### Log: Fermi velocity of I (I4/mmm) as a function of pressure

Target for I (I4/mmm): a Fermi velocity of 13.526 ×10⁵ m/s, within 0.050 ×10⁵ m/s. I change the pressure and calculate each setting with r2SCAN+D3(BJ) in GPAW. The settings open to me are 0, 2, 4 and 6 GPa, and nothing else.

The first run, at 0 GPa, gives 12.824 ×10⁵ m/s. My starting point was already at the end of the range, and the result there was too low. That leaves only one direction to go, so the next run was 2 GPa, which gave 13.241 ×10⁵ m/s. A straight line through the last two runs reaches the target at about 3.4 GPa. The nearest setting available is 4 GPa, which gives 13.549 ×10⁵ m/s. That matches 13.526 ×10⁵ m/s within tolerance. Done.